Choice of strain along [010] under uniaxial stress for a target volume per atom of Nb2AsP (Imm2)

We search for the strain along [010] under uniaxial stress that brings the volume per atom of Nb2AsP (Imm2) to 16.356 Å³, within 0.010 Å³, using PBEsol calculations in Quantum ESPRESSO. Runs can be made at -1.5, 0, +1.5 and +3 % and at no other settings.

A first run at +3 % gives 16.500 Å³. The current value is too high, and stretching a crystal usually gives it more volume. The search therefore moves to +1.5 %, which yields 16.427 Å³. Fitting a straight line to the last two runs puts the target near 0.0 %. At 0 %, the nearest available setting, the result is 16.357 Å³. The result is within tolerance, which ends the search after three runs.

The runs described above are collected below in the order performed.

| strain (%) | volume per atom (Å³) |
|---|---|
| 3 | 16.500 |
| 1.5 | 16.427 |
| 0 | 16.357 |